### Sn4SeS3 (Cmmm): solving for the biaxial strain in the (001) plane at a wanted mean nearest-neighbour distance

For Sn4SeS3 (Cmmm), I searched for the biaxial strain in the (001) plane that gives a mean nearest-neighbour distance of 2.9425 Å within 0.0005 Å, using MACE-MPA-0 in MACE 0.3.16. Only 0, +0.75, +1.5 and +2.25 % can be run, and nothing in between.

I began at 0 % and got 2.9356 Å. The last value is too low, and stretching a crystal usually moves its atoms apart. The next setting is therefore +0.75 %, with a result of 2.9427 Å. The target was 2.9425 Å, and this result is within the tolerance, which ends the search. The exact value 2.9425 Å lies at about +0.729 %, by interpolation between runs.